Which of 14 crystals of three elements has a mean nearest-neighbour distance of 1.94 Å, within 0.04 Å? We calculate the mean nearest-neighbour distance one candidate at a time with PBE in GPAW 26.7.0. The table below gives the known mean atomic mass of every candidate.

| candidate | structure | mean atomic mass (u) |
|---|---|---|
| TaNbS5 | Pm | 62.0 |
| Zn4FeCu | P6/mmm | 63.5 |
| ZrHf2C3 | Immm | 80.7 |
| LiAgSn2 | P-3m1 | 88.1 |
| Mg2H3F | Imma | 11.8 |
| HfBrCl | P4/nmm | 97.9 |
| Be2TeSe | P-4m2 | 56.1 |
| CoNiSi2 | P4/mmm | 43.4 |
| Na2InTl | F-43m | 91.3 |
| Cu2SnO3 | Cc | 49.0 |
| Ge2SnS3 | P-3m1 | 60.0 |
| Li2AgSn | Heusler | 60.1 |
| CaSnO3 | cubic perovskite | 41.4 |
| SiGe2C3 | Cm | 34.9 |

The choice is guided by earlier results for crystals of three elements, where a higher mean atomic mass mostly went along with a larger mean nearest-neighbour distance.

Candidate one: HfBrCl. Result: 2.76 Å. The value is above the target. A lower mean atomic mass is therefore sought, and Cu2SnO3 (49.0 u) is calculated next, giving 1.96 Å. The value is within the tolerance, so the search ends with this crystal after two runs.